The task was to find the thickness of a film with (110) faces that brought the band gap of Li2O (antifluorite) to 4.851 eV, within 0.004 eV. Calculations were done with HSE06@PBE in GPAW. Structural relaxation had been done separately, with PBE. The available runs covered 4.9, 8.2, 11.5 and 14.7 Å and no other settings.

At 4.9 Å, the first result was 4.423 eV. With the first run at one end of the range and its value too low, the remaining settings all lay on one side. We ran 11.5 Å next and obtained 4.853 eV. This met the target: at 11.5 Å, the result was 4.853 eV, reached in two runs.